# Tuning the density of states near the Fermi level of Y2Sc3N5 (R-3m) by varying the share of N replaced by O

The aim was a density of states near the Fermi level of 0.051 states/eV per atom for Y2Sc3N5 (R-3m), within 0.005 states/eV per atom, by varying the share of N replaced by O. Calculations used r2SCAN in the unnamed plane-wave code. Only 0, 2.86, 5 and 20 % are available as settings for the runs.

The first run, at 5 %, gives 0.061 states/eV per atom. The value exceeds the target. A second run at 0 % gives 0.015 states/eV per atom.

The results at 0 % and 5 % bracket the target. A run at 2.86 %, between them, gives 0.049 states/eV per atom. The search stops here, since the result matches 0.051 states/eV per atom within the tolerance. An interpolation between the runs places exactly 0.051 states/eV per atom at about 3.22 %.